Aim of this experiment: find the thickness of a film with (110) faces that brings the electron affinity of HgSe (zinc blende) to 5.18 eV (tolerance 0.05 eV). Method: r2SCAN+rVV10, as implemented in VASP 6.6.1. Structural relaxation was done beforehand, with r2SCAN. Keep in mind that calculations are possible at 4.3, 8.7, 13 and 17.4 Å and at no other settings.

The first run, at 8.7 Å, gives 4.74 eV. This is too low, and one point alone does not tell us which way to move. The second run, at 17.4 Å, gives 5.19 eV. The target is reached within the tolerance after two runs, and the search is complete.